We want to know at which pressure the volume per atom of ZrPbSeO2 (P4/mmm) comes to 16.8 Å³, give or take 0.1 Å³. The calculations were done with MACE-MPA-0 in MACE. I should say that runs are possible at 0, 5, 10, 15 and 20 GPa and at nothing in between.

The first run was at 0 GPa, with a result of 19.8 Å³. The value so far is too high. Since pressure lowers the volume per atom, the next setting belongs on the side that corrects this, so I tried 5 GPa, which gives 18.7 Å³. A straight line through the last two runs reaches the target at about 13.6 GPa. The nearest setting available is 15 GPa, which gave 17.1 Å³. That step went the right way but not far enough, so the next run was at 20 GPa, further on. It gave 16.6 Å³. So no available setting works here. The results for the neighbouring settings 15 GPa and 20 GPa bracket 16.8 Å³, but both miss the tolerance. 20 GPa is the closer one, giving 16.6 Å³. If we join the two results with a straight line, it reaches 16.8 Å³ at about 18.0 GPa.